Finding the biaxial strain in the (100) plane at which ZrHfN2 (P4/mmm) reaches a target density

The task is to find the biaxial strain in the (100) plane at which ZrHfN2 (P4/mmm) has a density of 10.55 g/cm³, to within 0.02 g/cm³. Calculations with PBEsol, performed in VASP 6.6.1, provide the answer. Each run must use one of the following settings: 0, +1, +2 and +3 %.

The run at 0 % serves as a starting point and gives 10.69 g/cm³. Because the current value is too high and stretching a crystal usually lowers its density, the setting is moved accordingly. The run at +2 % gives 10.41 g/cm³. According to a straight line through the last two points, the target lies at roughly +1.0 %. At +1 %, the nearest available setting, the value is 10.55 g/cm³. Since this is within the tolerance, the search is complete.